Which of 11 crystals that contain germanium has a minimum direct gap of 2.13 eV, within 0.10 eV? The minimum direct gap is calculated for one candidate at a time with PBE in VASP. Each crystal structure had been relaxed with PBEsol beforehand. For every candidate, the mean atomic mass is known in advance:

```
candidate          mean atomic mass (u)
BaHfGe2O7 (Imma)                  52.10
HfSiGe2O8 (Pm)                    39.99
Ge2SnSe3 (P3m1)                   83.48
Al2SiGeO7 (Cm)                    24.24
Li8GeO6 (P6_3cm)                  14.94
NbGe2SbO6 (Amm2)                  45.59
ZrGeTe4 (Cmc2_1)                 112.38
SiGe2SnO8 (Cmm2)                  35.00
HfSi2GeO8 (I-4m2)                 36.27
MgTiGeO5 (Amm2)                   28.10
ZrGeO4 (R-3m)                     37.98
```

The choice of candidate follows a pattern seen earlier for crystals that contain germanium. Where the mean atomic mass is higher, the minimum direct gap is mostly smaller.

1. Starting with NbGe2SbO6, we obtain a minimum direct gap of 1.80 eV.
2. The result is below the target. We turn to ZrGeO4, whose mean atomic mass is lower at 37.98 u, and obtain 2.18 eV.

Its value matches the target of 2.13 eV within the tolerance, so this is the crystal the search looked for.